### Setting the transverse strain of NdS (rock salt) by adjusting the strain along [001] under uniaxial stress

Here the goal is a transverse strain of 0.38 % for NdS (rock salt), within 0.05 %, and the setting to vary is strain along [001] under uniaxial stress. All runs use CHGNet 0.3.0 in the chgnet package. Settings other than -2.4, -1.2, +1.2 and +2.4 % could not be run, so only those values are covered.

At +1.2 %, the first calculation comes out at -0.27 %. So far the result is too low, and a crystal that is stretched in one direction usually shrinks across it. That points to -1.2 %, and running it gave 0.22 %. The last two results, joined by a straight line, hit the target at roughly -2.0 %. So next is -2.4 %, giving 0.49 %. The search ends without a match. Results for -2.4 % and -1.2 % bracket 0.38 %, yet both miss the tolerance. Of the two, -2.4 % is closer (0.49 %). A linear estimate puts the target at about -1.9 %.